# Finding the pressure that gives ZrHf (Cmmm) a target lattice parameter c

The goal is the pressure that brings the lattice parameter c of ZrHf (Cmmm) to 5.337 Å, within 0.004 Å. We calculate with RPBE in VASP 6.6.1. For this question, the data set offers runs at 0, 1.5, 3 and 4.5 GPa and nowhere else.

The first run, at 0 GPa, gives 5.366 Å.
The current value is too high, and pressure usually shortens the lattice parameters. The search therefore continues with 1.5 GPa, where it finds 5.337 Å.
That matches the target of 5.337 Å within the tolerance, and the search ends after two runs.